Unnamed-code calculations with LDA guide the search. The target is a lattice parameter c of 16.8512 Å for WB (I4_1/amd), within 0.0090 Å. We vary the share of W replaced by Ta. The runs exist for 0, 5, 12.5 and 25 %, and for no other settings.

We start at 25 %. The result is 16.9480 Å. The first run used a setting at one end of the range and gave a value that is too high. Only settings on one side remain. The next run therefore uses 5 %, which gives 16.8128 Å. A straight line through the last two runs reaches the target at about 10.7 %. The nearest available setting is 12.5 %. It gives 16.8479 Å. This meets the target of 16.8512 Å. The search ends.